**Setting the strain along [0001] under uniaxial stress to get the target mean nearest-neighbour distance for MgSn3 (P6_3/mmc)**

My goal was a mean nearest-neighbour distance of 3.2815 Å for MgSn3 (P6_3/mmc), within 0.0007 Å, by adjusting the strain along [0001] under uniaxial stress. I did the calculations in the unnamed plane-wave code at the PBE level. Of all the settings, only -1, -0.5, 0, +0.5 and +1 % are open to me for runs.

Starting at −0.5 %, I got a value of 3.2928 Å.

That is too high, and from one run I couldn't tell which way to go, so I tried −1 % next. It gave 3.2962 Å.

A linear estimate from the two latest runs gives about +1.16 %. The nearest available setting is +1 %, and there the result was 3.2814 Å.

This is close enough to 3.2815 Å, and the search ended with that run.